Goal: among 14 films with (110) faces that contain oxygen, find one with a band gap of 0.52 eV, within 0.10 eV. Band gap is calculated one candidate at a time with PBE in Quantum ESPRESSO.

For each candidate, mean nearest-neighbour distance is already known from earlier calculations:

```
candidate       crystal structure                    film  mean nearest-neighbour distance (Å)
Ga2O3(110)                   C2/m                   9.0 Å                                 1.86
Cd2As2O7(110)                C2/m                  11.1 Å                                 1.82
CdO(110)              zinc blende                  10.9 Å                                 2.18
HfSiO4(110)                 F-43m                  11.7 Å                                 1.68
SiO2(110)                     I-4                  18.8 Å                                 1.61
ZrHfO4(110)                I4_1/a                   7.2 Å                                 2.02
Ba2YNbO6(110)               Fm-3m                   9.0 Å                                 2.17
SnPbO2(110)                  Imma                   5.9 Å                                 2.18
MgZnO2(110)                P4/mmm                   4.3 Å                                 2.13
ZrO2(110)                I4_1/amd                   4.3 Å                                 1.98
TiSiO4(110)                I4_1md                   8.8 Å                                 1.76
LiInO(110)                 P4/mmm                  10.7 Å                                 2.11
Ba2ZnMoO6(110)              Fm-3m                   8.7 Å                                 2.11
Mg2Cd3O5(110)                   –  8 Å, Mg at the surface                                 2.17
```

Among films with (110) faces that contain oxygen, earlier results link a larger mean nearest-neighbour distance to a smaller band gap in most cases. The search uses this to pick the next candidate.

First candidate: Ba2ZnMoO6(110). Band gap: 1.63 eV. The result is above target, so CdO(110), with a larger mean nearest-neighbour distance of 2.18 Å, is next. It gives 0.47 eV. That matches the target of 0.52 eV, so this crystal is the answer. Search closed after two runs.